**The band gap across crystals that contain cadmium: finding a match to a target**

Here the search runs over 16 crystals that contain cadmium, seeking a band gap of 2.422 eV within 0.100 eV. We compute one candidate at a time, with TPSS in Quantum ESPRESSO 7.5. Before these calculations, the structures were relaxed using r2SCAN, which is not the method used for the values here. We already have the mean atomic mass for all candidates. These values are listed here.

```
candidate	structure	mean atomic mass (u)
MgCd2S3	P6_3mc	57.6
CdS	wurtzite	72.2
LaCd	CsCl type	125.7
CdO	wurtzite	64.2
CsCdCl3	cubic perovskite	70.3
Mg3Zn3Cd2S8	Cmm2	46.9
La3Cd2Hg	P-3m1	140.4
Cd3HgS4	P3m1	83.3
CsCdF3	cubic perovskite	60.5
MgZn2CdSi2O8	C2/m	32.3
Mg3Be3Cd2S8	Cmm2	36.3
CdF2	rutile	50.1
CdS	P6_3mc	72.2
ZnCd2HgS4	P3m1	77.4
CdZnS2	R3m	60.5
Ti3ZnCdO8	R3m	34.6
```

In earlier results for crystals that contain cadmium, candidates with a higher mean atomic mass have mostly had a smaller band gap, which points the search in a useful direction.

The search begins with CdZnS2, which gives 1.521 eV. To bring the value up, we pick Mg3Be3Cd2S8, whose mean atomic mass of 36.3 u is lower. This yields 3.048 eV. Fitting a straight line to the last two results gives a mean atomic mass of about 46.2 u for the target. The best match left is Mg3Zn3Cd2S8, with 46.9 u, and it gives 2.387 eV. That matches 2.422 eV within the tolerance, so this crystal is the one sought, found after three runs.